The aim here is to find the strain along [110] under uniaxial stress at which ZrHfO4 (P-4m2) has a band gap of 3.88 eV, within 0.02 eV, using PBEsol calculations in GPAW. All structures were first relaxed with PBE and then used unchanged in the calculations. The workflow supports runs at the following settings only: 0, +1, +2 and +3 %.

At 0 %, the initial run yields 4.19 eV. The first run used a setting at the end of the available range, and its result was too high. Only settings on one side therefore remain, and the next to try is +1 %, which gives 4.09 eV. A straight line through the last two runs reaches the target at about +3.1 %. The nearest available setting is +3 %, which gives 3.88 eV. That is within the tolerance of the target value, and no further runs are needed.